Picking one crystal from crystals that contain oxygen by its net spin moment per atom

Using RPBE in GPAW 26.7.0, candidates from 10 crystals that contain oxygen are calculated in turn to find a net spin moment per atom of 0.656 μB, within 0.020 μB. Structures were relaxed beforehand with PBEsol. Known density of states near the Fermi level of the candidates, taken from earlier calculations:

| candidate | structure | DOS within 0.2 eV of the Fermi level (states/eV per atom) |
|---|---|---|
| ScTiSb2O6 | Pmm2 | 0.248 |
| NaLaTaFeO6 | F-43m | 0.388 |
| MnO2 | P4_2/mnm | 0.159 |
| NbRuPb2O6 | I4/m | 0.327 |
| NbMoO5 | Amm2 | 0.244 |
| BiFeO3 | R3m | 0.551 |
| ScFe2BiO6 | R3 | 0.504 |
| VCuSeO | Pmm2 | 0.549 |
| Ti2MnFeO6 | R3 | 0.392 |
| La2AlRuO6 | Fm-3m | 0.409 |

Earlier results for crystals that contain oxygen show that those with a higher density of states near the Fermi level mostly have a larger net spin moment per atom. This guides the choice.

A first calculation for NbMoO5 gives 0.096 μB. Since the value is too low, ScFe2BiO6 is tried next for its higher density of states near the Fermi level of 0.504 states/eV per atom. It gives 0.600 μB. A straight line through the last two results puts the target at a density of states near the Fermi level of about 0.533 states/eV per atom. Of those left, VCuSeO comes nearest (0.549 states/eV per atom) and gives 0.453 μB. For VCuSeO the value moved away from the target, against the rule of thumb. The density of states near the Fermi level alone does not decide, and the search continues. To raise the result, the next crystal has a higher density of states near the Fermi level: BiFeO3, at 0.551 states/eV per atom. Its calculation gives 0.656 μB. That matches the target of 0.656 μB within the tolerance. Search done after four runs.